This search covers 9 crystals of space group Fmm2. The target mean nearest-neighbour distance is 2.0557 Å, within 0.0300 Å. Candidates are calculated one after the other with r2SCAN+rVV10 in VASP.

Each candidate's mean atomic mass is already available:

| candidate | mean atomic mass (u) |
|---|---|
| InB2Sb3 | 83.6 |
| InB2P3 | 38.2 |
| GaN | 41.9 |
| GaB2N3 | 22.2 |
| NbAg3P2Cl2 | 68.7 |
| NbTl3P2Cl2 | 104.9 |
| BAs | 42.9 |
| BP | 20.9 |
| NbIn3P2Cl2 | 71.3 |

The choice uses a trend seen before in crystals of space group Fmm2. Crystals of this kind with a higher mean atomic mass mostly have a larger mean nearest-neighbour distance. Start with GaB2N3. The run gives 1.5180 Å. The result is too low. Next is a crystal with a higher mean atomic mass: NbAg3P2Cl2, with 68.7 u. It gives 2.4163 Å. A straight line through the last two results puts the target at a mean atomic mass of about 50.0 u. Closest among those left is BAs (42.9 u), which gives 1.9427 Å. Status after three runs: no crystal found. The wanted mean atomic mass lies between 42.9 u and 68.7 u, according to the data and the search rule. No candidate left to try has a mean atomic mass in this window. The closest result came from BAs (1.9427 Å).